# Selection of crystals that contain lanthanum by effective hole mass

Calculations with LDA in CP2K are used to search 15 crystals that contain lanthanum for an effective hole mass of 1.84 mₑ, within 0.03 mₑ. One candidate is calculated at a time. Prior to these calculations, all structures were relaxed with PBE. The following table summarises the band gap of the candidates, taken from earlier calculations.

```
candidate           band gap (eV)
LaSc2AlO6 (R3)               4.04
LaGaO3 (R-3c)                3.14
CaLaAlO4 (I4mm)              2.89
RbLaZr2O6 (Amm2)             3.04
KLaZr2O6 (Amm2)              3.11
LaY3B4O12 (R32)              4.49
LaYZnO4 (I4mm)               0.54
LaTlCdMoO6 (F-43m)           1.91
La2O3 (Ia-3)                 3.38
LaYCdO4 (I4mm)               0.63
La2MgO4 (I4/mmm)             2.33
LaZnTlMoO6 (F-43m)           1.39
NaLaZr2O6 (Amm2)             3.32
CaLaTlMoO6 (F-43m)           1.55
LaYSc2O6 (P-3m1)             3.08
```

Previous results for crystals that contain lanthanum suggest that a larger band gap is mostly accompanied by a larger effective hole mass. The next candidate is chosen on this basis.

For NaLaZr2O6, the first candidate, the calculated effective hole mass is 1.46 mₑ. Since the result falls short of the target, the next candidate should have a larger band gap. This is LaY3B4O12 (4.49 eV), which gives 1.85 mₑ. The crystal sought has thus been found after two runs.